## A crystal with a chosen density of states near the Fermi level among crystals of space group R-3m

Which of 8 crystals of space group R-3m has a density of states near the Fermi level of 0.332 states/eV per atom, within 0.020 states/eV per atom? The density of states near the Fermi level is calculated for one candidate at a time with LDA (VWN) in FLEUR MaX-R8.1. All structures were taken after a relaxation with rev-vdW-DF2. Each candidate's mean atomic mass is already available, as listed here.

<table>
<tr><th>candidate</th><th>mean atomic mass (u)</th></tr>
<tr><td>InPbTe</td><td>150</td></tr>
<tr><td>TaS2</td><td>82</td></tr>
<tr><td>Al4Se3</td><td>49</td></tr>
<tr><td>NbS2</td><td>52</td></tr>
<tr><td>VS2</td><td>38</td></tr>
<tr><td>FeCl2</td><td>42</td></tr>
<tr><td>InPbSe</td><td>134</td></tr>
<tr><td>Pt3Te4</td><td>157</td></tr>
</table>

The choice of candidate follows a pattern seen earlier for crystals of space group R-3m. Where the mean atomic mass is higher, the density of states near the Fermi level is mostly lower. For Al4Se3, calculated first, the result is 0.369 states/eV per atom. This is too high, so a crystal with a higher mean atomic mass is next: NbS2, with 52 u. It gives 0.587 states/eV per atom. The calculation for NbS2 moved away from the target. The mean atomic mass is therefore not the only guide, but the search goes on. Since the value exceeds the target, InPbSe follows, with a higher mean atomic mass of 134 u. It yields 0.444 states/eV per atom. To lower the result, we choose Pt3Te4, whose mean atomic mass of 157 u is higher. The calculation gives 0.335 states/eV per atom. With a value this close to the target of 0.332 states/eV per atom, this crystal is the answer, found after four runs.